# Matching a set density of states near the Fermi level within crystals of space group P3m1

The task is to find, among 11 crystals of space group P3m1, the one with a density of states near the Fermi level of 0.13 states/eV per atom within 0.03 states/eV per atom. Calculations with LAK in VASP 6.6.1 treat the candidates one by one. The calculations use crystal structures relaxed beforehand with another method, r2SCAN+rVV10.

For every candidate, the mean atomic mass is already known and appears in the table.

| candidate | mean atomic mass (u) |
|---|---|
| HfNbTe3S | 114.38 |
| TaNbTe3S | 114.79 |
| TaPt2Te3Se3 | 132.31 |
| PtTeO | 112.89 |
| NbWTe3S | 115.27 |
| HfWSe2S2 | 97.40 |
| Re2TeSe3 | 122.82 |
| Ga2BSbN2 | 50.01 |
| VWSe2S2 | 76.14 |
| Ga2InSbN2 | 67.34 |
| HfTeO | 107.36 |

Among crystals of space group P3m1, a higher mean atomic mass mostly goes with a higher density of states near the Fermi level, according to earlier results. The search uses this to choose candidates. Re2TeSe3 comes first and gives 0.96 states/eV per atom. Too high. A candidate with a lower mean atomic mass follows, namely Ga2BSbN2 at 50.01 u, and yields 0.13 states/eV per atom. This matches the target of 0.13 states/eV per atom, and the search ends after two runs.